To find out at which biaxial strain in the (001) plane the strain normal to the plane of Ti3Ir2W3 (Pmm2) equals −0.713 % to within 0.100 %, a series of r2SCAN calculations was run in VASP. Only the settings -2.4, -1.2, +1.2 and +2.4 % were available for the runs.

The first run, at −2.4 %, gives 1.482 %.

Physics gives a clear hint here: a crystal that is stretched in a plane usually gets thinner across it. With the value too high, the next setting to try was +1.2 %, and it produced −0.690 %.

Since this result lies within the tolerance, the search was complete after two runs.